# A target band gap among crystals that contain aluminium

We have 9 crystals that contain aluminium and want the one whose band gap is 2.558 eV, give or take 0.200 eV. Using revPBE+D3(BJ) in the unnamed code, we compute the band gap candidate by candidate. For reference, these are the mean nearest-neighbour distances of the candidates from earlier calculations.

| candidate | mean nearest-neighbour distance (Å) |
|---|---|
| LuAlO3 (R-3c) | 1.9501 |
| AlGa2InSbAs3 (Pm) | 2.4869 |
| AlGa2InSb3As (Pm) | 2.5833 |
| AlGa2InSb2As2 (Pm) | 2.5335 |
| AlGa2InSb4 (Pm) | 2.6635 |
| AlInO3 (R-3c) | 1.9500 |
| LaAlO3 (R-3c) | 2.0225 |
| AlGa2InAs4 (Pm) | 2.4604 |
| ScAlO3 (R-3c) | 1.9145 |

Earlier results give a guide for crystals that contain aluminium: when the mean nearest-neighbour distance is larger, the band gap is mostly smaller.

The first candidate, AlGa2InSb4, comes out at 0.000 eV. Below the target, so we choose AlGa2InAs4, whose mean nearest-neighbour distance of 2.4604 Å is smaller, and obtain 0.317 eV. Too low, so we move to a smaller mean nearest-neighbour distance and try LaAlO3 (2.0225 Å), which gives 4.059 eV. Let's close this search. Our rule and the runs so far tell us the right crystal should sit between 2.0225 Å and 2.4604 Å in mean nearest-neighbour distance. There is no remaining candidate in that interval. Of everything we computed, LaAlO3 came closest, with 4.059 eV.